A target mean nearest-neighbour distance: choosing among crystals that contain titanium

We look for a mean nearest-neighbour distance of 1.9282 Å, within 0.0300 Å, among 11 crystals that contain titanium, calculating one candidate at a time with PBEsol in GPAW 26.7.0. The mean atomic mass of every candidate is already known:

```
candidate    structure  mean atomic mass (u)
HfTiO4              Pc                 48.39
TiNbC              R3m                 50.93
Zr3Ti3Al2Ni       Amm2                 58.88
HfTiPb2S6         Amm2                 83.31
Ti3Co8Mo         P-4m2                 59.25
ZrTiO4            P2/c                 33.85
MgTiSb2S6           R3                 50.81
HfTiO4            P6_3                 48.39
HfTiCl6          Fm-3m                 54.88
Ti2TaCrC2     P6_3/mmc                 58.78
TiTaSi2           Cmmm                 71.25
```

In earlier results for crystals that contain titanium, the mean nearest-neighbour distance mostly rises with the mean atomic mass, so a higher mean atomic mass points to a larger mean nearest-neighbour distance. This guides our choice.

First comes TiNbC: 2.1202 Å. That is too high, so the next crystal should have a lower mean atomic mass: HfTiO4 (Pc), with 48.39 u. It gives 1.9137 Å. This is the crystal we were looking for.